### Mean nearest-neighbour distance among crystals that contain rubidium

Out of 12 crystals that contain rubidium, which one has a mean nearest-neighbour distance of 3.187 Å (within 0.060 Å)? To find out, we calculated the mean nearest-neighbour distance for the candidates one after the other, using PBEsol in the unnamed code. The table below lists the mean atomic mass of each candidate, which we already know.

```json
[
  {"candidate": "Rb4VGaF12", "structure": "P-3m1", "mean atomic mass (u)": 38},
  {"candidate": "RbCuBr3", "structure": "Pbcn", "mean atomic mass (u)": 78},
  {"candidate": "RbFeH4", "structure": "P4/mmm", "mean atomic mass (u)": 24},
  {"candidate": "RbIn2Au4", "structure": "I4/mcm", "mean atomic mass (u)": 158},
  {"candidate": "RbPbBr3", "structure": "Pnma", "mean atomic mass (u)": 106},
  {"candidate": "RbClO3", "structure": "R3m", "mean atomic mass (u)": 34},
  {"candidate": "Rb2SbCl6", "structure": "Fm-3m", "mean atomic mass (u)": 56},
  {"candidate": "RbNbO3", "structure": "R3m", "mean atomic mass (u)": 45},
  {"candidate": "RbSr2AsBr2", "structure": "P-6m2", "mean atomic mass (u)": 83},
  {"candidate": "RbLiTaNbO6", "structure": "R3m", "mean atomic mass (u)": 46},
  {"candidate": "RbMnF3", "structure": "cubic perovskite", "mean atomic mass (u)": 39},
  {"candidate": "RbYTe2", "structure": "P6_3/mmc", "mean atomic mass (u)": 107}
]
```

For crystals that contain rubidium, a higher mean atomic mass usually goes along with a larger mean nearest-neighbour distance, based on earlier results. This helped us choose the next candidate. For RbCuBr3, our first candidate, we get a mean nearest-neighbour distance of 2.656 Å. This is lower than we want, so we went to RbYTe2, whose mean atomic mass of 107 u is higher. We get 3.202 Å. So this is the crystal we were looking for.